Which of 13 crystals of space group I4/m has a volume per atom of 24.8 Å³, within 0.6 Å³? We calculate the volume per atom one candidate at a time with PBEsol in GPAW. Below, we list the mean atomic mass of each candidate, available before the search.

| candidate | mean atomic mass (u) |
|---|---|
| Ti5Te4 | 83.3 |
| SnO2 | 50.2 |
| Ba2ZrPbO6 | 66.9 |
| Li4GaH4 | 11.3 |
| Ni4Re | 84.2 |
| Sr2NbAlO6 | 39.1 |
| AlNi4 | 52.4 |
| Sr2FePbO6 | 53.4 |
| Al4Co | 33.4 |
| Ba2CuWSe6 | 99.6 |
| Ba2CaWO6 | 59.5 |
| Sr2CuWO6 | 51.9 |
| Sn5TeS4 | 84.9 |

The choice follows a trend from earlier results for crystals of space group I4/m: where the mean atomic mass is higher, the volume per atom is mostly larger.

The search begins with SnO2. Its volume per atom is 15.1 Å³. Too low. We therefore turn to Ba2CuWSe6, whose mean atomic mass is higher at 99.6 u, and obtain 25.0 Å³. This is the crystal in question, and the search ends after two runs.